**Which strain along [001] under uniaxial stress gives the wanted density for TaNbCN (P4/mmm)**

The density of TaNbCN (P4/mmm) should come to 11.03 g/cm³, within 0.02 g/cm³. I search over the strain along [001] under uniaxial stress, with r2SCAN in VASP. My choice is limited to 0, +1.5, +3 and +4.5 %.

The first run, at 0 %, gives 11.38 g/cm³.

The value so far is too high. Since stretching a crystal usually lowers its density, I moved to +1.5 %, which gave 11.27 g/cm³.

A linear estimate gives about +4.8 %. I take +4.5 %, the nearest setting, and get 11.04 g/cm³.

That is within the tolerance, so I stop here.